**Tuning the lattice parameter a of InFeCo2 (Heusler) by pressure**

The question addressed here is what pressure gives InFeCo2 (Heusler) a lattice parameter a of 5.9240 Å, allowing a deviation of 0.0060 Å. It is answered by calculations with PBE in GPAW 26.7.0. Calculations are available only at 0, 3, 6 and 9 GPa.

A first calculation at 0 GPa gives a value of 5.9768 Å. So far the value is too high. It is known that pressure usually shortens the lattice parameters. The search therefore continues with 3 GPa, and the result is 5.9416 Å. The last step went in the right direction but not far enough, so the next run is at 9 GPa, which gives 5.8800 Å. From a linear estimate based on the last two runs, about 4.7 GPa is expected to give the target. The calculation is therefore run at 6 GPa and returns 5.9095 Å. The results for 3 GPa and 6 GPa, which are neighbours among the available settings, lie on opposite sides of 5.9240 Å, and neither is within the tolerance. The closest result is that of 6 GPa, namely 5.9095 Å. Drawing a straight line between the two results, the target is met at about 4.6 GPa.